The aim is to find, among 11 crystals of three elements, one with a mean nearest-neighbour distance of 2.0331 Å to within 0.0100 Å. I compute the mean nearest-neighbour distance for one candidate at a time using PBE+D3(BJ) in SIESTA. For guidance, the table below gives the known mean atomic mass of each candidate.

<table>
<tr><th>candidate</th><th>structure</th><th>mean atomic mass (u)</th></tr>
<tr><td>Mg4CdTe5</td><td>R3m</td><td>84.8</td></tr>
<tr><td>Al3SbP2</td><td>Imm2</td><td>44.1</td></tr>
<tr><td>AlInAs2</td><td>P-4m2</td><td>72.9</td></tr>
<tr><td>CaZn3O4</td><td>P-43m</td><td>37.5</td></tr>
<tr><td>NaMgAs</td><td>P4/nmm</td><td>40.7</td></tr>
<tr><td>ZnCd3Se4</td><td>P-43m</td><td>89.8</td></tr>
<tr><td>Al4As3P</td><td>Pm</td><td>45.5</td></tr>
<tr><td>ZnGa2Se4</td><td>Aem2</td><td>74.4</td></tr>
<tr><td>Hg2TeSe</td><td>P-4m2</td><td>151.9</td></tr>
<tr><td>CdHgS2</td><td>P3m1</td><td>94.3</td></tr>
<tr><td>Hg5PbS6</td><td>Pm</td><td>116.9</td></tr>
</table>

In earlier results for crystals of three elements, candidates with a higher mean atomic mass mostly showed a larger mean nearest-neighbour distance. I choose the next candidate accordingly.

AlInAs2 is calculated first and gives 2.5196 Å. The value lies above the target, so I select CaZn3O4, with a lower mean atomic mass of 37.5 u. I find 2.0274 Å. I therefore take this crystal as the one I was looking for, since its result meets the target within the tolerance. In total I made two runs.